The question addressed is at which biaxial strain in the (0001) plane the density of GaAlN2 (P3m1) comes to 4.81 g/cm³, within 0.01 g/cm³. It is answered with PET-OMat-S calculations in UPET. Only the settings -3.6, -2.4, -1.2 and 0 % are available for runs.

A first run is made at 0 % and gives 4.63 g/cm³. The value obtained so far is too low. Since stretching a crystal usually lowers its density, −1.2 % was run next, and 4.72 g/cm³ was obtained. From a straight line through the two most recent results, the target is expected near −2.4 %. At −2.4 %, the closest available setting, 4.81 g/cm³ is obtained. With this, 4.81 g/cm³ is reached within the tolerance, and no further setting is tried.